Which of these 9 crystals with the Heusler structure that contain cobalt has a net spin moment per atom of 1.191 μB, give or take 0.040 μB? We work through them one by one with LDA runs in VASP 6.6.1. For a start, here is the density of states near the Fermi level of each candidate from earlier calculations.

```
candidate  DOS within 0.2 eV of the Fermi level (states/eV per atom)
CrCo2Ge                                                          0.8
MnCo2Ge                                                          0.4
CoAg2Sn                                                          1.0
Al2CoPt                                                          0.6
AlFeCo2                                                          0.5
AlCo2Mo                                                          1.2
MnGa2Co                                                          1.5
MnCo2Si                                                          0.4
VCo2Si                                                           1.2
```

Earlier results for crystals with the Heusler structure that contain cobalt show that those with a higher density of states near the Fermi level mostly have a smaller net spin moment per atom, which helps pick the next candidate.

First candidate: MnCo2Ge, with a net spin moment per atom of 1.249 μB. Since the value exceeds the target, the next candidate is AlFeCo2, whose density of states near the Fermi level is higher at 0.5 states/eV per atom. Its result is 1.193 μB. This is the crystal we were looking for, found after two runs.